**Finding the pressure that gives HgSiN2 (P3m1) a prescribed mean nearest-neighbour distance**

The question to be answered is at which pressure the mean nearest-neighbour distance of HgSiN2 (P3m1) reaches 1.829 Å, within 0.001 Å. It is answered by calculations with r2SCAN in the unnamed plane-wave code. It is assumed that runs are possible at 0, 2.5, 5, 7.5 and 10 GPa and at no other settings.

A first run is made at 0 GPa, and a value of 1.846 Å is obtained. The next setting is fixed by the observation that pressure usually brings the atoms closer together. As the present value is too high, the run is made at 5 GPa. It gives 1.834 Å. The linear estimate from the last two runs is about 7.1 GPa. Since 7.5 GPa is the nearest available setting, it is chosen, and it gives 1.828 Å. Since this lies within the tolerance, no further run is needed.